Crystals of space group Pmn2_1 with a chosen volume per atom

The aim is to find, among 11 crystals of space group Pmn2_1, a crystal whose volume per atom is 18.636 Å³, to within 0.300 Å³. Candidates are calculated one after the other using PBE+D3(BJ) in VASP.

Below is the mean atomic mass of each candidate, known beforehand.

\begin{tabular}{lr}
\hline
candidate & mean atomic mass (u) \\
\hline
W2TeS3 & 98.6 \\
MgZnO2 & 30.4 \\
VReTeS3 & 76.8 \\
Bi2S2ICl & 107.4 \\
CuSbSe2 & 85.8 \\
SnO & 67.4 \\
Mo2SeS3 & 61.2 \\
CoCuSb6 & 106.6 \\
Bi2IClO2 & 102.1 \\
ZrMoTe4 & 116.3 \\
Mo2Se3S & 76.8 \\
\hline
\end{tabular}

For crystals of space group Pmn2_1, earlier results point to a simple pattern: the mean atomic mass and the volume per atom tend to rise together. A higher mean atomic mass mostly means a larger volume per atom, and the choice follows from that.

First up is Mo2Se3S, with a result of 19.126 Å³. Too high. Moving to a lower mean atomic mass, the next choice is SnO (67.4 u), which yields 18.546 Å³. This crystal is within the tolerance, and the search is complete.